The question for this part of the work was which of 9 crystals of space group P4_2/mnm that contain oxygen reaches a band gap of 7.0 eV, within 0.2 eV. We answered it with PBEsol calculations in FLEUR, one candidate after another. Structural relaxation had already been carried out with PBE before these values were calculated. The following table lists the candidates together with their mean atomic mass, known in advance.

| candidate | mean atomic mass (u) |
|---|---|
| NbO2 | 41.63 |
| HfO2 | 70.16 |
| ZrO2 | 41.07 |
| TiO2 | 26.62 |
| TaO2 | 70.98 |
| ZnO | 40.69 |
| SiO2 | 20.03 |
| BeO | 12.51 |
| GeO2 | 34.88 |

For crystals of space group P4_2/mnm that contain oxygen, previous results indicate that the band gap tends to be smaller where the mean atomic mass is higher, and the choice of the next candidate followed this trend.

1. The search opened with GeO2, which gave 1.2 eV.
2. That was lower than wanted, so the search continued with BeO, which has a lower mean atomic mass at 12.51 u. Its result was 6.9 eV.

With this result the sought crystal had been found, and no further candidates were examined.